# Finding the biaxial strain in the (110) plane at which Zn2SeS (P-4m2) reaches a given band gap

For Zn2SeS (P-4m2), the biaxial strain in the (110) plane is sought at which the band gap comes to 1.848 eV within 0.010 eV. The runs use r2SCAN in VASP 6.6.1. Structural relaxation preceded these calculations and used PBE. Calculations are available only at the following settings: 0, +0.8, +1.6 and +2.4 %.

The search begins at 0 %, with a result of 2.042 eV. A value that is too high at an extreme setting leaves one direction open. The search moves to +1.6 %, which gives 1.909 eV.

A straight line through the last two runs reaches the target at about +2.33 %. The nearest available setting, +2.4 %, gives 1.845 eV. This is within the tolerance, which ends the search after three runs.